## Crystals of space group R3m that contain beryllium screened by density

PBE calculations in VASP 6.6.1, done one candidate at a time, are used to find which of 12 crystals of space group R3m that contain beryllium has a density within 0.1 g/cm³ of 1.4 g/cm³.

Each candidate is listed with its mean atomic mass, which is known beforehand.

```
candidate  mean atomic mass (u)
Be2Hg                     72.87
Be2Se3                    50.99
Be3Te                     38.66
BeN                       11.51
Be4TeSe3                  50.07
Be2Te                     48.54
Be2P                      16.33
MgBe3                     12.84
BeSiSb2                   70.15
La2BeSe4                  86.10
Be3Te2Se                  60.20
BeTe4                    103.88
```

Among crystals of space group R3m that contain beryllium, a higher mean atomic mass has mostly gone with a higher density in earlier results. This guides which candidate to try next. Starting with Be2Se3, we obtain 4.6 g/cm³. The result is too high. Going to a lower mean atomic mass leads us to MgBe3 (mean atomic mass 12.84 u), with a result of 1.4 g/cm³. That is within the tolerance, so the search ends with this crystal.